Among 12 crystals of four elements, the question is which has a mean nearest-neighbour distance of 2.8705 Å, within 0.0500 Å. To answer it, candidates are calculated in turn with rev-vdW-DF2 in Quantum ESPRESSO 7.5. Before the search begins, the mean atomic mass is already available for every candidate, as shown below.

```
candidate           mean atomic mass (u)
Ge2Sb4Te5Se3 (R3m)                   108
YAlB2N4 (P3m1)                        24
Mo4Te4Se3S (Pm)                       97
Al3B3AsN5 (Amm2)                      22
CdGe2SnO5 (P3m1)                      51
ZnSnTeSe (P-6m2)                      98
NbWP2Br2 (P-6m2)                      83
GeBiSb3Se7 (P3m1)                    100
BaSn2PbF8 (C2/m)                      61
Sn4TeSe2S (Pm)                        99
SrPbAsI (R3m)                        124
SiSnAsP (R3m)                         63
```

To choose among the candidates, we use what earlier results for crystals of four elements show: a higher mean atomic mass mostly comes with a larger mean nearest-neighbour distance.

1. The first candidate is BaSn2PbF8, with a mean nearest-neighbour distance of 2.2990 Å.
2. That is too low, so the next candidate has a higher mean atomic mass: GeBiSb3Se7, with 100 u. It gives 2.8450 Å.

This crystal meets the target of 2.8705 Å, and the search stops after two runs.